Searching crystals that contain germanium for one with the wanted effective electron mass

To find a crystal with an effective electron mass of 0.26 mₑ (within 0.02 mₑ) among 12 crystals that contain germanium, I ran GLLB-SC calculations in GPAW, one candidate after another. These calculations start from structures relaxed earlier with PBEsol. The table below gives the minimum direct gap for each candidate, taken from earlier calculations.

| candidate | structure | minimum direct gap (eV) |
|---|---|---|
| ZrSi2GeO8 | C2 | 7.960 |
| Ti2Pt2SiGe | R3m | 1.853 |
| TiGeO4 | Pmn2_1 | 3.590 |
| Zr2SiGe3N8 | Cm | 2.174 |
| GeSnTeS | R3m | 0.372 |
| CdGePbS4 | I-4 | 3.671 |
| Mg2GeSnN4 | Pc | 3.446 |
| SiGe4SnN8 | R3m | 3.213 |
| Si4GeSn | Imm2 | 0.623 |
| Mg4Hf2SiGeN8 | P1 | 5.084 |
| GeO2 | Ima2 | 6.795 |
| SiGe5N8 | I-4 | 3.835 |

Past results for crystals that contain germanium show the minimum direct gap and effective electron mass rising together for the most part, with a larger minimum direct gap generally meaning a larger effective electron mass. That shaped the order of the search.

1. Zr2SiGe3N8 was calculated first and gave an effective electron mass of 0.19 mₑ.
2. Too low, so I moved to a crystal with a larger minimum direct gap, namely SiGe4SnN8 (3.213 eV), which gave 0.21 mₑ.
3. Fitting a straight line to the last two results gives a minimum direct gap of 5.811 eV or so for the target. Among the rest, Mg4Hf2SiGeN8 is closest at 5.084 eV, and its value came to 0.34 mₑ.
4. Drawing a straight line through the two latest results gives about 3.933 eV for the minimum direct gap. SiGe5N8, at 3.835 eV, is the nearest of the remaining crystals, and its result was 0.26 mₑ.

So this is the crystal in question, and the search ended after four runs.